## Selecting from crystals that contain aluminium by volume per atom

Among 13 crystals that contain aluminium, one with a volume per atom of 10.5 Å³, within 0.4 Å³, is sought. Candidates are calculated one at a time with PBEsol in VASP.

The candidates and their known mean atomic mass are these:

| candidate | structure | mean atomic mass (u) |
|---|---|---|
| LiAlF4 | P-43m | 18.3 |
| AlAg2BS4 | I-4 | 47.7 |
| TiAl3Ni4 | Im-3m | 45.4 |
| ZnAl2GeO6 | P4/mmm | 28.8 |
| TaAl5 | P6_322 | 52.6 |
| Al2W2BC | Amm2 | 74.1 |
| ZrAl2 | P6/mmm | 48.4 |
| AlGa3SbN3 | P3m1 | 50.0 |
| AlIn2AsN2 | Imm2 | 59.9 |
| LiAl2Cd2 | P4/nmm | 57.1 |
| Al2Ga4Sb3As3 | Cm | 76.9 |
| NbAl6W | P4/mmm | 54.8 |
| Al2CoNi | Cm | 42.9 |

Since earlier results for crystals that contain aluminium mostly pair a higher mean atomic mass with a larger volume per atom, the search is steered accordingly.

The calculation for AlGa3SbN3, taken first, yields 14.8 Å³.

Since the result is too high, Al2CoNi is taken next, with its lower mean atomic mass of 42.9 u. It gives 11.8 Å³.

Too high. Moving to a lower mean atomic mass, the next candidate is ZnAl2GeO6 (28.8 u), which gives 10.4 Å³.

This crystal matches the target, and the search ends here.